This search looked for an ionisation energy of 5.90 eV, within 0.20 eV, among 9 films that contain silicon. The ionisation energy was computed candidate by candidate with HSE06 in VASP. The calculations used structures relaxed beforehand with PBEsol.

Values of band gap for all candidates were available from earlier calculations and are tabulated below.

```
candidate      crystal structure                              film  band gap (eV)
SiGeSn(001)                 C2/m                   5.3 Å, H-capped          2.046
Si2Ge(100)                  C2/m                  11.7 Å, H-capped          1.658
Si3Cl(111)                     –  9 Å, H-capped, Cl at the surface          1.620
Lu2Si2O7(110)               C2/m                            10.6 Å          5.770
SiO2(010)                 Pna2_1                            10.6 Å          5.493
SiC(110)             zinc blende                  10.8 Å, H-capped          2.746
Si4GeSn(010)                  Cm                   6.0 Å, H-capped          2.204
SnSiO4(010)               P2_1/c                             6.8 Å          3.775
Si3Br(111)                     –  9 Å, H-capped, Br at the surface          1.568
```

The choice of candidates followed a trend seen in earlier results for films that contain silicon: where the band gap was larger, the ionisation energy was mostly higher as well. The first candidate was SnSiO4(010), with a calculated ionisation energy of 9.12 eV. Too high. A smaller band gap was sought, and Si3Br(111), at 1.568 eV, gave 5.80 eV. With this result inside the tolerance, the crystal was identified and no further candidates were examined. The search used two runs.